The aim is to find the biaxial strain in the (001) plane at which TiTaCuRu (F-43m) has a Fermi velocity of 2.451 ×10⁵ m/s, to within 0.009 ×10⁵ m/s. The runs use PBE in GPAW 26.7.0. Only the settings -2.4, -1.6, -0.8 and 0 % are available, so the search is limited to these values.

We start at 0 % and get 2.642 ×10⁵ m/s.

The value from the first run, made at the extreme setting, is too high. With only one direction left, we take -0.8 % next. The result is 2.624 ×10⁵ m/s.

We keep going in the same direction, to -2.4 %, since the last step did not go far enough. The result is 2.454 ×10⁵ m/s.

That is within the tolerance, and the search ends after three runs.